For SrWO4 (I4_1/a), we seek the biaxial strain in the (110) plane at which the minimum direct gap comes to 4.800 eV within 0.010 eV, using r2SCAN calculations in VASP. Calculations are available only at -3.6, -2.4, -1.2 and 0 %, so the answer must be chosen from these settings.

The search begins at 0 % with a value of 4.846 eV.

A value above the target at the extreme first setting leaves only the settings on one side. Of these, -2.4 % comes next and yields 4.736 eV.

From a linear estimate based on the last two runs, the target should lie near -1.0 %. The run at -1.2 %, the nearest available setting, gives 4.799 eV.

This agrees with the target of 4.800 eV within the tolerance, so the search ends after three runs.